Searching crystals that contain oxygen for a chosen mean nearest-neighbour distance

We look for a crystal among 13 crystals that contain oxygen whose mean nearest-neighbour distance is 2.191 Å, within 0.020 Å. The mean nearest-neighbour distance is calculated with PET-OMAD-S, using UPET 0.3.1, for one candidate after the other. The following table shows the known mean atomic mass of each candidate.

```
candidate  structure  mean atomic mass (u)
RbW2O6         Fm-3m                    61
WMoO6           Cmm2                    47
TaNbO5          I4mm                    51
Sr3P2O8         R-3m                    35
NaInO2          R-3m                    42
Li8HfO6          R-3                    22
ZrHfGe2O8        I-4                    45
MgZn4O5           Cm                    37
CdH2O2            Cm                    29
Na2TaNbO6         R3                    42
SnO2          P3_221                    50
CdO         wurtzite                    64
HgO        rock salt                   108
```

Earlier results for crystals that contain oxygen show that those with a higher mean atomic mass mostly have a larger mean nearest-neighbour distance. We use this to guide the choice of the next candidate.

A first calculation for CdH2O2 gives 1.241 Å. The value lies below the target. We therefore choose a crystal with a higher mean atomic mass, namely HgO (108 u), which gives 2.414 Å. Since the result is above the target, we look for a lower mean atomic mass. CdO, at 64 u, gives 2.186 Å. The search ends here, as this crystal matches what we were looking for.